The task: among 11 crystals of space group I4/mmm, find one with a density of 5.94 g/cm³, within 0.40 g/cm³. Each candidate is calculated in turn with PBEsol in VASP 6.6.1. The mean atomic mass of each candidate is already known:

| candidate | mean atomic mass (u) |
|---|---|
| VRh2Sn | 93.9 |
| Rb2Li2Br2O | 51.5 |
| Pt2Rh | 164.4 |
| CsTi2P2 | 58.1 |
| Li3IBr2 | 51.3 |
| MgCu2S2 | 43.1 |
| Cu2BiPS2 | 71.9 |
| Zr2Cu | 82.0 |
| Ba2Zr2Ni3O8 | 50.7 |
| SrLi2Nb2S7 | 42.6 |
| HfTa2NbC4 | 85.2 |

A rule from earlier results applies to crystals of space group I4/mmm. Those with a higher mean atomic mass mostly have a higher density. So the mean atomic mass guides the choice.

The first candidate is Rb2Li2Br2O. Its density comes out at 3.64 g/cm³.

Below target, so the search turns to a higher mean atomic mass. Cu2BiPS2 has 71.9 u and gives 5.90 g/cm³.

It meets the tolerance. This crystal is the answer, found after two runs.